**Controlling the volume per atom of Nb3B2 (P4/mbm) with the share of Nb replaced by Hf**

The task is to find the share of Nb replaced by Hf that gives Nb3B2 (P4/mbm) a volume per atom of 14.1 Å³ within 0.1 Å³. Each run is a PBEsol calculation in VASP. We can run the calculations at 0, 16.7, 50, 83.3 and 100 % and at no other setting.

Starting at 50 %, the result is 13.2 Å³. The value is below the target. With a single point the direction is unknown, so I tried 83.3 % next, which gives 13.9 Å³. Linearly, the last two runs point to about 93 %. The nearest setting is 100 %, and the calculation there gives 14.2 Å³. That is within the tolerance, so the search stops here.